# A target band gap among crystals of four elements

Among 14 crystals of four elements, a crystal with a band gap of 1.486 eV within 0.200 eV is sought. The band gap is calculated for one candidate at a time, with r2SCAN in GPAW. The calculations were performed on structures relaxed in advance with PBEsol.

Known values of mean atomic mass for all candidates are given in the following table.

```
candidate	structure	mean atomic mass (u)
Sr2LaTaO6	R-3	59
CsLu2AsC	P4mm	114
Ga2InSbAs2	P3m1	88
GaInSbN	Pmm2	80
ScAlSi2O7	C2	22
NaLiTa2S6	R32	58
Hf5NbC2N4	P-3m1	89
ScAlGaN3	P3m1	31
GaIn2BiSb2	Imm2	125
ScAl4BN6	P3m1	21
KInP2S7	C2	40
Mg2Cd4Te5Se	Cm	101
NiCuIrMo	Pmmm	103
VPbCO	P3m1	72
```

The choice is guided by earlier results for crystals of four elements, in which a higher mean atomic mass mostly came with a smaller band gap.

The first candidate is GaIn2BiSb2, with a calculated band gap of 0.000 eV. As the last value lies below the target, Mg2Cd4Te5Se, with a lower mean atomic mass of 101 u, follows. It yields 1.584 eV. This crystal is therefore the one sought, and the search ends after two runs.